For HfN (rock salt), the share of Hf replaced by Zr is sought at which the lattice parameter a equals 4.5962 Å to within 0.0040 Å. The runs were made in SevenNet 0.13.0 with SevenNet-0. Runs are possible at 0, 25, 50, 75 and 100 % and at no other settings.

A first run was made at 25 %, giving 4.5582 Å. The result is too low. Since one run does not show which way to go, a second run was made at 50 %, giving 4.5786 Å. A straight line through the last two runs reaches the target at about 72 %. The nearest available setting, 75 %, was run next and gave 4.5979 Å. The result lies within the tolerance of the target, and no further runs are made. In total, three runs were required.